Candidates are 10 crystals of four elements. Want band gap at 1.72 eV, within 0.08 eV. revPBE in GPAW, one at a time. Geometry came from an earlier relaxation with PBEsol, not with the method used here. Candidates and their mean atomic mass, known in advance:

| candidate | structure | mean atomic mass (u) |
|---|---|---|
| Ba2NbBiO6 | P4/mmm | 67.25 |
| Li4NiPdAs4 | C2/m | 49.26 |
| YInSi2O7 | C2 | 33.81 |
| CaY2Te3Se | Pm | 97.09 |
| CaZrPd2Pb | Cmmm | 110.27 |
| Si5Ge3SnC3 | P3m1 | 42.75 |
| Ba2SrTi3O9 | Cmmm | 43.32 |
| MnIn2PbTe4 | I-42m | 125.27 |
| LuGa2BiO6 | P-3m1 | 61.94 |
| K3TaNb2O9 | Cmmm | 41.87 |

Among crystals of four elements, earlier results link a higher mean atomic mass to a smaller band gap in most cases. The choice follows this.

Run 1 is Li4NiPdAs4. Its band gap comes out at 0.00 eV. Under target, so lower mean atomic mass next. Candidate K3TaNb2O9, mean atomic mass 41.87 u. Result: 1.76 eV. This is the crystal we were looking for. The search ends.